# Volume per atom as a control parameter for the pressure of BeS (zinc blende)

Calculations at the HSE06 level with VASP were used to find the volume per atom for which the pressure of BeS (zinc blende) equals 7 GPa to within 1 GPa. The available settings are restricted to 13.405, 13.69, 13.975, 14.422, 14.492, 14.831 and 15.116 Å³.

The search was started at 15.116 Å³, where -5 GPa was found. The value obtained so far was too low. Since a smaller volume means a higher pressure, the search moved to 14.831 Å³, which gave -4 GPa. The direction of the last step was correct, but a larger change was needed. At 14.492 Å³, a value of -2 GPa was found. From a straight line through the two most recent points, the target is expected at about 12.967 Å³. The run at 13.405 Å³, the nearest available setting, yielded 7 GPa. The deviation from the target of 7 GPa is smaller than the tolerance, and the search was stopped at this point.